At which biaxial strain in the (11-20) plane does Si (P6_3/mmc) reach a minimum direct gap of 1.03 eV, within 0.01 eV? This is determined by calculations with PBE in VASP. The permitted settings are 0, +1, +2 and +3 %. No other values can be requested.

A first calculation at 0 % gives 1.23 eV. Result of the first run, at an extreme setting: too high. Settings on one side are therefore excluded, and +1 % is run next. It gives 1.18 eV.

Right direction, insufficient step. Next run at +2 %: 1.11 eV. A linear estimate based on the last two runs gives +3.1 %. The closest available setting is +3 %. It yields 1.03 eV. The result matches 1.03 eV within the tolerance. The search ends after four runs.